This page records a search for the biaxial strain in the (0001) plane that gives AlB4PN4 (R3m) a volume per atom of 7.958 Å³, within 0.020 Å³. All runs were made with PBE in VASP. Only the settings -0.75, 0, +0.75 and +1.5 % can be used for the runs.

At 0 %, a value of 8.019 Å³ is found in the first run. Because stretching a crystal usually gives it more volume, a value that is too high indicates on which side the next setting should lie. The setting −0.75 % was taken and yielded 7.920 Å³. A setting that meets the tolerance was not found. The results at −0.75 % and 0 %, which are neighbours among the available settings, lie on either side of 7.958 Å³, and the one at −0.75 % is closest, with 7.920 Å³. By linear interpolation, 7.958 Å³ would be reached at about −0.46 %.